### A target bulk modulus among crystals that contain scandium

This search looks for a bulk modulus of 135.67 GPa, within 5.00 GPa, among 17 crystals that contain scandium. Each candidate is calculated in turn with PBEsol in the unnamed code.

Earlier calculations give the volume per atom of each candidate, as listed below.

\begin{tabular}{lr}
\hline
candidate & volume per atom (Å³) \\
\hline
Sc2AsSe (R-3m) & 19.78 \\
ScAl5N6 (P3m1) & 11.04 \\
ScGaIn2O6 (R3) & 11.58 \\
ScZnCu (Cmcm) & 15.65 \\
Sc2GaAg (P4/mmm) & 18.89 \\
Sc4GaN5 (I4/m) & 10.86 \\
Sc6AlN7 (C2/m) & 10.77 \\
YScSi2O7 (C2) & 12.09 \\
LaScO3 (P-6m2) & 18.26 \\
ScAgO2 (R-3m) & 13.52 \\
ScAl3Ga2N6 (C2/m) & 9.16 \\
Sc3In2N5 (Immm) & 11.72 \\
Sc3GaN4 (P4/mmm) & 10.79 \\
Sr2ScRuO6 (Fm-3m) & 12.51 \\
NaScZn4As4 (P2/m) & 19.08 \\
SrScC4 (C2/m) & 13.93 \\
Y2ScGaN4 (Pm) & 14.95 \\
\hline
\end{tabular}

In earlier results for crystals that contain scandium, a larger volume per atom usually accompanies a lower bulk modulus. Candidates are chosen with this in mind.

Sc3In2N5 is calculated first. The result is 199.26 GPa. The result is too high. We therefore pick a crystal with a larger volume per atom: ScZnCu, at 15.65 Å³. It gives 101.97 GPa. By a linear estimate, the target corresponds to a volume per atom of about 14.29 Å³. SrScC4, at 13.93 Å³, is the nearest remaining choice. It yields 88.49 GPa. Contrary to the trend, SrScC4 takes us further from the target. This shows that the volume per atom does not decide everything. We continue. Since the value is below the target, we try YScSi2O7, with a smaller volume per atom of 12.09 Å³. This gives 149.58 GPa. The last two results define a straight line. It meets the target at a volume per atom of roughly 12.51 Å³. We take Sr2ScRuO6 (12.51 Å³), the nearest candidate left, and obtain 162.95 GPa. Against the rule of thumb, Sr2ScRuO6 increases the distance to the target. The volume per atom is thus not all that counts. Since the value is above the target, we try ScAgO2, with a larger volume per atom of 13.52 Å³. This gives 137.54 GPa. The search is complete after six runs, as this crystal meets the target within the tolerance.